Search among crystals of space group Pm for a specified band gap

A crystal with a band gap of 1.6 eV, within a tolerance of 0.1 eV, is sought among 8 crystals of space group Pm. Calculations are performed one crystal at a time, with evGW@r2SCAN in VASP 6.6.1. The geometries were taken from an earlier relaxation with HSE06. For guidance, the mean atomic mass of every candidate, known in advance, is tabulated below.

```
candidate,mean atomic mass (u)
Sc3AlGa4As8,65.01
Si5SnN8,26.51
Mg3ZnSe2S2,45.04
AlGa4In3As8,78.11
Ga4SbAs3,78.18
Sc2AlGa4InAs8,69.37
Cd2Ag4GeSnS8,69.01
ScAlGa4In2As8,73.74
```

Earlier results for crystals of space group Pm show that those with a higher mean atomic mass mostly have a smaller band gap. This is used to guide the choice of candidates.

Si5SnN8 was calculated first and yielded 5.5 eV. Since the value was above the target, Cd2Ag4GeSnS8 was tried next, with a higher mean atomic mass of 69.01 u. The result was 1.5 eV. With this result inside the tolerance, the search among the crystals was concluded after two runs.